**Selecting one of the crystals that contain indium by effective electron mass**

The aim was to find, among 11 crystals that contain indium, one whose effective electron mass is 0.06 mₑ to within 0.01 mₑ. I used PBEsol in VASP and calculated one candidate at a time. Values of the band gap from earlier calculations are available for all candidates. They are listed here.

| candidate | band gap (eV) |
|---|---|
| V2GaInO8 (P2) | 1.59 |
| Y2ScAl2InN6 (C2/m) | 0.86 |
| Y2AlInN4 (P3m1) | 1.14 |
| Al3Ga2In3As6P2 (Pm) | 0.74 |
| YGaInN3 (Imm2) | 0.70 |
| AlGa3In2As3P3 (Cm) | 0.69 |
| ZnIn4CdO8 (F-43m) | 1.06 |
| Zn3AlGa2In3O12 (Cm) | 1.37 |
| KNaIn2Te4 (I422) | 0.74 |
| YGaInN3 (P3m1) | 1.20 |
| ZnIn2Se4 (Ama2) | 0.70 |

For crystals that contain indium, earlier results indicate that a larger band gap mostly goes with a larger effective electron mass, and I chose the candidates with this in mind.

For the first candidate, ZnIn4CdO8, the effective electron mass is 0.16 mₑ. Too high, so I looked for a smaller band gap and took Y2ScAl2InN6 (0.86 eV). The result is 0.36 mₑ. Here the result for Y2ScAl2InN6 went against the rule of thumb, away from the target. Since the band gap does not settle it, the search continues. Since the result is too high, the next candidate has a smaller band gap. I chose YGaInN3 (Imm2) (0.70 eV), which gives 0.10 mₑ. Since the result is too high, the next candidate has a smaller band gap. I chose AlGa3In2As3P3 (0.69 eV), which gives 0.07 mₑ. This crystal is the one I was looking for.